### Searching crystals that contain nickel for a given longitudinal speed of sound

The aim is to find, among 13 crystals that contain nickel, a crystal whose longitudinal speed of sound is 4.34 km/s to within 0.08 km/s. Candidates were calculated one after another using PET-OMat-S in UPET.

For each candidate, the volume per atom has already been calculated. These values are collected below.

\begin{tabular}{lrr}
\hline
candidate & structure & volume per atom (Å³) \\
\hline
Ni5PdSn2 & Pmm2 & 13.556 \\
Fe2NiPt & Pmm2 & 12.653 \\
Fe3Ni5Pt2 & C2/m & 11.668 \\
Zn2NiO3 & P-3m1 & 9.921 \\
MnCoNiPt & Pmmm & 12.519 \\
HfFeCo3Ni3 & P4mm & 11.951 \\
Al6Ni3PtRu2 & Cm & 13.001 \\
LaNiCu4 & Cmmm & 15.438 \\
CoNi4Si10 & I4/mmm & 13.154 \\
Al3Ni12Hg & P4/mmm & 11.732 \\
Co4NiRh & P3m1 & 11.557 \\
CoNi6 & C2/m & 10.773 \\
NiCuAu2Sn2 & Immm & 18.235 \\
\hline
\end{tabular}

Earlier results for crystals that contain nickel show that those with a larger volume per atom mostly have a lower longitudinal speed of sound. This tendency guides the choice of the next candidate.

The value obtained for Al3Ni12Hg, the starting candidate, is 5.58 km/s.

The next candidate is LaNiCu4, selected for its larger volume per atom of 15.438 Å³, since the previous value was too high. Its result is 4.36 km/s.

Since the value is within the tolerance, this crystal is identified as the one sought, and no further candidates need to be examined.